## How to set the biaxial strain in the (11-20) plane so that Mg3Sb2 (P-3m1) reaches a chosen strain normal to the plane

At what biaxial strain in the (11-20) plane does Mg3Sb2 (P-3m1) reach a strain normal to the plane of 0.5 %, to within 0.1 %? Calculations with PET-OMat-S in UPET 0.3.1 can settle this. You can't pick an arbitrary value here. Runs are possible only at -1, -0.5, +0.5 and +1 %.

At +1 % the result is -0.9 %. The value so far is too low. Since a crystal that is stretched in a plane usually gets thinner across it, the next setting to try is -0.5 %, and that gives 0.5 %. The result is within the tolerance around the target, which ends the search after two runs.